Tuning the lattice parameter c of OsB2 (Pmmn) through the pressure

For OsB2 (Pmmn), the goal is a lattice parameter c of 4.061 Å within 0.002 Å, and SevenNet-0 calculations in SevenNet are used to find the pressure that achieves it. Runs were possible at 0, 4, 8 and 12 GPa and at no other settings, which limits the question to these points.

The first run, at 0 GPa, gives 4.075 Å. The value so far was too high. Because pressure usually shortens the lattice parameters, the next run used 8 GPa, which gave 4.061 Å. This lies within the tolerance, so the search ends here.